The aim of this series of runs is to find the pressure at which the band gap of Na2AsPH8O10 (Pm) reaches 6.375 eV, within 0.020 eV. Each run is an HSE06@PBE calculation in GPAW. The crystal structures used here had already been relaxed with r2SCAN before these calculations were run. The settings available for runs are 0, 3, 6 and 9 GPa, and each run uses exactly one of them.

The search begins at 6 GPa, where the result is 6.725 eV.

The value is above the target. Since one run alone does not tell in which direction to go, a second one follows at 9 GPa, giving 6.838 eV.

The result moved in the wrong direction, so the next calculation is placed on the opposite side, at 0 GPa. It gives 6.378 eV.

The result falls within the tolerance around the target 6.375 eV, which ended the search after three runs.